This entry follows a search through 9 crystals of space group P4/mmm for a density of 5.64 g/cm³, within 0.50 g/cm³. Each candidate is calculated in turn with PBE, using the unnamed plane-wave code.

The table below gives the known mean atomic mass of each candidate.

| candidate | mean atomic mass (u) |
|---|---|
| Ta5Si | 155 |
| HfC5 | 40 |
| PdRu4 | 102 |
| RbAgBr2 | 88 |
| WCl | 110 |
| Li2B | 8 |
| InBS3 | 44 |
| SrTi | 68 |
| Os | 190 |

For crystals of space group P4/mmm, earlier results point to a rule: a higher mean atomic mass usually means a higher density. That guides the choice of candidates.

We start with PdRu4, which gives 8.18 g/cm³. Since that is too high, we pick SrTi, whose mean atomic mass is lower at 68 u. Its result is 3.84 g/cm³. A linear estimate from the last two results points to a mean atomic mass of about 82 u. The closest remaining candidate is RbAgBr2, at 88 u, and it gives 4.35 g/cm³. After three runs, the search ends without a match. Going by the results so far and the rule behind the search, the crystal we want should have a mean atomic mass between 88 u and 102 u, but none of the untried candidates falls in that range. The nearest result was RbAgBr2's, at 4.35 g/cm³.